Which of 16 crystals of space group P-3m1 has a longitudinal speed of sound of 6.06 km/s, to within 0.10 km/s? We calculate the longitudinal speed of sound for one candidate at a time, using MACE-MPA-0 in MACE 0.3.16. Before we begin, it helps to look at the mean nearest-neighbour distance of each candidate, known from earlier calculations.

```
candidate   mean nearest-neighbour distance (Å)
YAl2BiO6                                   1.96
Ba2SrHf3O9                                 2.26
Nb3CO2                                     2.22
Sr3Ti2SnO9                                 2.14
TiTaC                                      2.15
Y2InN3                                     2.41
Al2GaInO6                                  1.93
Ti2MoN3                                    2.11
TaVC2                                      2.18
LuScGa2O6                                  2.00
Sn3Te2S                                    3.08
Ta5Nb                                      2.86
W2TeO9                                     1.92
Hf3C2N                                     2.28
Ba3ZrSn2O9                                 2.27
HfW2MoN4                                   2.20
```

A helpful pattern from earlier results on crystals of space group P-3m1 is that a larger mean nearest-neighbour distance usually comes with a lower longitudinal speed of sound. We follow it when choosing.

1. We start with W2TeO9, whose longitudinal speed of sound comes out as 7.33 km/s.
2. We are above the target, so we go to Ba2SrHf3O9, whose mean nearest-neighbour distance is larger at 2.26 Å. This gives 6.08 km/s.

This is close enough, so this crystal is our answer after two runs.